Among 13 crystals that contain mercury, one with an effective hole mass of 3.472 mₑ, within 0.010 mₑ, is sought. Candidates are calculated one at a time with GLLB-SC in GPAW 26.7.0. Geometries come from a prior relaxation with PBEsol.

The following values of minimum direct gap for the candidates come from earlier calculations.

| candidate | structure | minimum direct gap (eV) |
|---|---|---|
| Zn2HgS3 | P3m1 | 1.73 |
| Zn2HgTe3 | P3m1 | 0.75 |
| Zn3HgSe2S2 | Amm2 | 1.73 |
| MgCd2HgSe4 | Cm | 1.54 |
| CdHgSnSe2S2 | C2 | 1.78 |
| MgCd2HgTe4 | Cm | 1.50 |
| Cs2HgS2 | Pbam | 4.52 |
| MgHgSe2 | P-4m2 | 1.60 |
| MgZnHgS3 | P3m1 | 2.12 |
| MgBeHg2S4 | P3m1 | 1.08 |
| BeHgS2 | R3m | 1.92 |
| Zn5HgTe5S | Cm | 1.11 |
| Zn2BeHgTe4 | C2 | 1.67 |

Earlier results for crystals that contain mercury link minimum direct gap and effective hole mass: where the minimum direct gap is larger, the effective hole mass is mostly larger. This rule guides the search. Calculated first, Zn2BeHgTe4 gives an effective hole mass of 0.214 mₑ. That lies below the target. Choosing a larger minimum direct gap leads to Cs2HgS2, at 4.52 eV, which gives 3.472 mₑ. It is therefore the crystal that was sought, and no further candidates need checking.